A crystal with a set band gap among crystals of space group P4/m that contain oxygen

This search looks for a band gap of 3.586 eV, within 0.060 eV, among 8 crystals of space group P4/m that contain oxygen, calculating one candidate at a time with PBE in GPAW. All calculations use structures previously relaxed with PBEsol.

The table lists the known mean atomic mass of each candidate.

| candidate | mean atomic mass (u) |
|---|---|
| Sr2ZrSnO6 | 48 |
| Sr2HfSnO6 | 57 |
| Sr2ZrHfO6 | 54 |
| Sr4Ta2AlGaO12 | 50 |
| Sr2HfTiO6 | 50 |
| Na2TaNbO6 | 42 |
| Li2WSnO6 | 41 |
| Sr4ZrHf2TiO12 | 52 |

The choice draws on earlier results for crystals of space group P4/m that contain oxygen: there, a higher mean atomic mass usually comes with a larger band gap. First calculated is Na2TaNbO6: 1.993 eV. A higher mean atomic mass should raise the result, so Sr2HfSnO6 (57 u) follows and gives 3.623 eV. This crystal is the one sought, and the search ends.